**Finding the strain along [0001] under uniaxial stress that gives Hg5Se4S (R3m) a target density**

We look for the strain along [0001] under uniaxial stress at which Hg5Se4S (R3m) has a density of 7.79 g/cm³, within 0.01 g/cm³, using r2SCAN calculations in VASP. Calculations are available only at the following settings: -2, -1, 0, +1 and +2 %.

The search begins at 0 %, with a result of 7.74 g/cm³.

So far the result is too low. It is known that stretching a crystal usually lowers its density. The search therefore continues with -2 % and obtains 7.79 g/cm³.

The result is close enough to the target of 7.79 g/cm³, and the search stops here.